Using PBEsol in the unnamed plane-wave code, we calculate the Debye temperature of one candidate at a time, looking among 12 crystals that contain iron for one that gives 569.57 K within 8.00 K. For every candidate, the mean atomic mass is already known. The table lists it.

| candidate | mean atomic mass (u) |
|---|---|
| HfFe2 (cubic Laves) | 96.73 |
| AlFe2Sn (R-3m) | 64.35 |
| Al3Fe2 (I4/mmm) | 38.53 |
| Ba2FeBiO6 (Fm-3m) | 63.55 |
| Sc2Ga4FeGe2 (I4/mmm) | 63.32 |
| Nb2Fe3Mo (R-3m) | 74.88 |
| Mn3Fe6SiGe2 (Immm) | 56.10 |
| V4Fe4Bi3Sb (P-43m) | 97.99 |
| FeSiGe (I4/mmm) | 52.19 |
| Fe2Ni5Pd (I4/mmm) | 63.95 |
| FeRu2Sn (Heusler) | 94.17 |
| FeNi (P4/mmm) | 57.27 |

For crystals that contain iron, earlier results suggest that a higher mean atomic mass usually goes with a lower Debye temperature. This helps us decide which candidate to try.

We start with V4Fe4Bi3Sb. The calculation gives 239.84 K.

Since the value falls short, we look for a lower mean atomic mass. Al3Fe2 has 38.53 u, and its result is 642.26 K.

A linear estimate from the last two results suggests a mean atomic mass of about 49.27 u. Among the crystals still left, FeSiGe is nearest, at 52.19 u. Its result is 566.92 K.

This is within the tolerance of the target, so this crystal is the one we were looking for.